The transverse strain of BeS (zinc blende) is to reach 0.513 % within 0.050 %. The strain along [001] under uniaxial stress needed is found by calculations with MACE-MPA-0 in MACE 0.3.16. Of all settings, only -1.5, -0.75, +0.75 and +1.5 % can be used for runs.

The first run, at +0.75 %, gives -0.252 %. Current value: too low. Because a crystal that is stretched in one direction usually shrinks across it, the search moves to -1.5 % and obtains 0.524 %. That matches 0.513 % within tolerance, and the search stops here, after two runs. Interpolating between runs gives about -1.468 % for exactly 0.513 %.